### Tuning the uniaxial stress of RbZn4As3 (P4/mmm) by strain along [110] under uniaxial stress

The question is at which strain along [110] under uniaxial stress the uniaxial stress of RbZn4As3 (P4/mmm) comes to -0.291 GPa to within 0.060 GPa. It is answered by calculations with PBEsol in VASP 6.6.1. The protocol allows calculations at -1.6, -0.8, +0.8 and +1.6 % and at no intermediate or further settings.

An initial run at -1.6 % returns -0.645 GPa. The current result is too low. It is known that more stretching needs more tensile stress, so the search moves to +0.8 %, where the value is 0.301 GPa.

The last two runs, joined by a straight line, place the target at about -0.70 %. At -0.8 %, the nearest setting available, the result is -0.304 GPa. This is within the tolerance, and the search ends.

The table below records every run in the sequence in which it was made.

| strain (%) | uniaxial stress (GPa) |
|---|---|
| -1.6 | -0.645 |
| 0.8 | 0.301 |
| -0.8 | -0.304 |